The aim is a lattice parameter c of 3.953 Å for TiPt8 (I4/mmm), with a tolerance of 0.001 Å. The required share of Pt replaced by Au is located by a series of EAM calculations in LAMMPS. The settings considered here are restricted to 0, 37.5, 50, 87.5 and 100 %.

Starting at 50 %, the calculation gives 3.955 Å. As the value lies above the target and one run alone does not indicate the trend, 87.5 % is tried next, giving 4.049 Å. Since the value departed from the target, the direction is reversed and 37.5 % is examined, giving 3.953 Å. With this value, the target of 3.953 Å is met within the tolerance, so the search was ended after three runs.